This search looks for the biaxial strain in the (0001) plane at which AlAgS2 (P6_3/mmc) has a maximum zone-centre phonon frequency without LO shift of 477.4 cm⁻¹, within 2.0 cm⁻¹. Each run uses PBEsol in the unnamed plane-wave code. Runs are available only at 0, +1, +2 and +3 %.

The search starts at +1 %. The result is 481.2 cm⁻¹. The result is too high. To learn the direction, a second run is made at 0 %. It gives 490.3 cm⁻¹. The last change took the value further from the target. The next setting is +2 %. There the value is 472.3 cm⁻¹. The settings +1 % and +2 % are neighbours. The target of 477.4 cm⁻¹ lies between their results. Neither result is within the tolerance. The closer one is +1 %, with 481.2 cm⁻¹. A straight line between the two results reaches the target at about +1.4 %.